### Search among crystals of space group Pm for a set Debye temperature

Which of these 13 crystals of space group Pm has a Debye temperature of 219 K, within 6 K? We calculate the Debye temperature one candidate at a time, using Stillinger-Weber in LAMMPS 22 Jul 2025. The table lists the volume per atom for each candidate, from earlier calculations.

| candidate | volume per atom (Å³) |
|---|---|
| Zn8Cd2TeSe4S5 | 22.84 |
| Hg4TeSeS2 | 27.76 |
| Zn7HgTe7Se | 28.21 |
| Zn2Hg2Te3S | 28.27 |
| Zn4TeSeS2 | 22.90 |
| Zn5Hg3S8 | 21.72 |
| Zn8Cd2Te3Se4S3 | 24.53 |
| Zn8TeSe2S5 | 21.84 |
| Zn6Cd2TeSeS6 | 22.53 |
| Cd4Te2SeS | 29.93 |
| Zn3Cd3Te4S2 | 27.91 |
| Zn3CdSeS3 | 21.85 |
| Zn6Te3Se2S | 25.11 |

Earlier results on crystals of space group Pm are used here. In that group, the Debye temperature is mostly lower where the volume per atom is larger.

1. The first run is on Zn3CdSeS3. It gives 324 K.
2. Too high. We choose Hg4TeSeS2, with a larger volume per atom of 27.76 Å³. It gives 170 K.
3. A straight line through the last two results puts the target at a volume per atom of about 25.88 Å³. Of those left, Zn6Te3Se2S comes nearest (25.11 Å³). It gives 282 K.

The search ends here without a match. The expected volume per atom lies between 25.11 Å³ and 27.76 Å³. This follows from the data collected and the rule used to pick candidates. The untried candidates all lie outside this range. Hg4TeSeS2 came closest, with 170 K.